Search among crystals of space group P-6 for a wanted density

The question was which of 10 crystals of space group P-6 would give a density of 5.05 g/cm³, with a tolerance of 0.40 g/cm³. Candidates were calculated one after the other with PET-OMat-S in UPET. Before the search, the mean atomic mass of every candidate was already known. The values are listed here.

| candidate | mean atomic mass (u) |
|---|---|
| Ba2FeTe3 | 118.9 |
| NaY3TeSeS3 | 65.8 |
| Ta2VN3 | 75.8 |
| Ca2AlCd2As | 67.8 |
| Pd3W3Si2Ge | 111.1 |
| KY3TeSeS3 | 67.6 |
| CaCuGeSe3 | 68.9 |
| Mg3Hg3As2P | 95.1 |
| Ti6SiSnB | 49.4 |
| Ti3Si3N8 | 24.3 |

Earlier results for crystals of space group P-6 showed that those with a higher mean atomic mass mostly had a higher density, and this guided the choice of candidates.

1. First, Pd3W3Si2Ge was calculated, giving a density of 12.40 g/cm³.
2. That was too high, so a crystal with a lower mean atomic mass came next: Ti6SiSnB, whose mean atomic mass was 49.4 u. It gave 5.18 g/cm³.

This was the crystal we had been looking for, and the search ended there.